For 15 crystals that contain titanium, the question is which one has a maximum zone-centre phonon frequency without LO shift of 625.9 cm⁻¹, give or take 30.0 cm⁻¹. The maximum zone-centre phonon frequency without LO shift of each candidate is calculated in turn with MACE-MPA-0 in MACE 0.3.16. Listed below is the volume per atom of the candidates, as found in earlier calculations.

```
candidate       structure  volume per atom (Å³)
ZrTi2TaSi4             Pm                 15.67
Mg4HfTiO8            C2/m                 11.51
BaTiAl2O6          P2_1/m                 14.12
Ti3Co3SiGe2           P-6                 13.54
Ti4TaC5            I4/mmm                 10.38
Zr2HfTiN2            Amm2                 15.13
Ti3Hg          Cu3Au type                 17.45
TiTa2RuPb4O12      I4/mmm                 13.32
Ti4CoNi3Si4            Pm                 13.22
HfTi3Se8             Cmmm                 21.16
TiTaGe2              Pmm2                 16.38
Ti2NbMoC4            Cmm2                 10.95
CeTi2Si2Sb           P4mm                 20.43
La2ZrTiO7          Cmc2_1                 14.10
TiVO4                Pnc2                 10.47
```

Guided by earlier results for crystals that contain titanium, the search assumes that a larger volume per atom mostly means a lower maximum zone-centre phonon frequency without LO shift. The search begins with Ti3Hg, which gives 167.2 cm⁻¹. Too low. The search turns to Ti2NbMoC4, whose volume per atom of 10.95 Å³ is smaller, and finds 543.6 cm⁻¹. That is too low, so a crystal with a smaller volume per atom comes next: Ti4TaC5, with 10.38 Å³. It gives 642.0 cm⁻¹. The search ends here, since this crystal meets the target of 625.9 cm⁻¹.